# Which of the crystals of three elements reaches a target density of states at the Fermi level

We search 11 crystals of three elements for one with a density of states at the Fermi level of 0.284 states/eV per atom within 0.020 states/eV per atom, calculating the density of states at the Fermi level with optB88-vdW in VASP for one candidate at a time. All crystal structures are relaxed beforehand with PBEsol.

Each candidate's mean atomic mass, known in advance, appears in the table below.

```
candidate  structure  mean atomic mass (u)
Al2BiP          R-3m                 73.48
MnCoNi6       P4/mmm                 58.25
Mg2AgAu       P4/mmm                 88.36
RuMoP          P-62m                 76.00
TiNbO4          Cmmm                 34.13
TiNbSe4         Cmmm                 76.11
ZrMoP          P-62m                 72.72
NiMoP          P-62m                 61.87
AgAuHg2         Pmm2                176.50
TiNbS4          Cmmm                 44.84
Cd2AgAu         Pmm2                132.41
```

In earlier results for crystals of three elements, the density of states at the Fermi level is mostly lower where the mean atomic mass is higher. This guides which candidate we examine next. The search begins with Cd2AgAu, which yields 0.255 states/eV per atom. To bring the value up, we select Mg2AgAu, whose mean atomic mass of 88.36 u is lower, and obtain 0.272 states/eV per atom. This crystal meets the requirement, and no further candidates need checking.